### Finding the pressure at which C5F4 (P2_1/c) reaches a target volume per atom

At which pressure does the volume per atom of C5F4 (P2_1/c) reach 11.39 Å³, within 0.07 Å³? This question is answered by calculations with HSE06+D3(BJ) in the unnamed code. Runs are available at 0, 0.5, 1 and 1.5 GPa and at no other settings.

A first calculation is made at 0 GPa. The result is 12.79 Å³. It is known that pressure lowers the volume per atom. With the present value too high, the search therefore continues with 1 GPa, and the result is 11.68 Å³. Since the previous step did not go far enough, the search continues at 1.5 GPa, with the result 11.35 Å³. This agrees with the target of 11.39 Å³ within the tolerance, which concludes the search after three runs.

The following table records each of the preceding runs, arranged in the order in which they were made.

```
pressure (GPa),volume per atom (Å³)
0,12.79
1,11.68
1.5,11.35
```